Finding the pressure that gives TaCr5N6 (P-6m2) the wanted lattice parameter c

For TaCr5N6 (P-6m2), I want to know at which pressure the lattice parameter c equals 15.52 Å to within 0.01 Å. I run UPET with PET-OMAD-S at a series of settings to find out. My runs are restricted to 0, 3, 6 and 12 GPa.

I started at 0 GPa, which gives 15.59 Å. The value so far was too high. Since pressure usually shortens the lattice parameters, I moved to 3 GPa, on the side this points to, and obtained 15.56 Å. A straight line through the last two runs reaches the target at about 7.0 GPa. The nearest available setting is 6 GPa, which gives 15.52 Å. That is close enough to the target of 15.52 Å, and the search ends here.